### Search among titanium vacancies for a target defect formation energy

Target: a defect formation energy of 1.88 eV (within 0.20 eV) among 12 titanium vacancies. Candidates are calculated one at a time with PBEsol using VASP.

Known outward shift of the neighbours of the candidates, from earlier calculations:

| candidate | crystal structure | defect | mean outward shift of neighbours (Å) |
|---|---|---|---|
| ZrTiSi4 | Amm2 | Ti vacancy, cell of 29 atoms | -0.09 |
| TiNbRu2 | P4/mmm | Ti vacancy, cell of 31 atoms | 0.00 |
| TiAl3 | Cmmm | Ti vacancy, cell of 35 atoms | -0.03 |
| ZrTiN2 | P4/mmm | Ti vacancy, cell of 31 atoms | 0.12 |
| Ti3NbAl2C2 | P3m1 | Ti vacancy (site 2 of 3), cell of 31 atoms | 0.08 |
| TiTaNbN3 | P-6 | Ti vacancy, cell of 35 atoms | 0.08 |
| TiTaAl6 | P4/mmm | Ti vacancy, cell of 31 atoms | -0.01 |
| Ti2Ag2SiGe | Pmn2_1 | Ti vacancy (7-fold site), cell of 23 atoms | -0.04 |
| BaSr2Ti3O9 | P-3m1 | Ti vacancy (site 1 of 2), cell of 29 atoms | 0.13 |
| HfTiN | Cmmm | Ti vacancy, cell of 23 atoms | 0.03 |
| Ti5CN4 | C2/m | Ti vacancy (next to 2 C and 4 N), cell of 29 atoms | 0.07 |
| TiNbAlC | P-6m2 | Ti vacancy, +0.5% biaxial strain in the (0001) plane, cell of 31 atoms | 0.07 |

Among titanium vacancies, a larger outward shift of the neighbours has mostly gone with a higher defect formation energy in earlier results. The choice of the next candidate relies on this, within titanium vacancies only. Starting with the Ti vacancy in ZrTiN2, the calculated defect formation energy is 3.09 eV. This is too high, so a crystal with a smaller outward shift of the neighbours is next: the Ti vacancy in Ti3NbAl2C2, with 0.08 Å. It gives 5.98 eV. The Ti vacancy in Ti3NbAl2C2 goes against the expected trend and lands further from the target. The outward shift of the neighbours alone does not decide, and the search goes on. The next candidate, the Ti vacancy in TiNbRu2, has a smaller outward shift of the neighbours of 0.00 Å and gives 2.10 eV. Linear estimate: an outward shift of the neighbours of about 0.00 Å. The nearest remaining candidate, the Ti vacancy in TiTaAl6 (-0.01 Å), gives 2.70 eV. Contrary to the rule of thumb, the Ti vacancy in TiTaAl6 moves the result away from the target, which shows that the outward shift of the neighbours is not the only factor. The search continues. The next candidate, the Ti vacancy in TiAl3, has a smaller outward shift of the neighbours of -0.03 Å and gives 1.76 eV. This crystal is the one that was looked for. No further candidates are checked.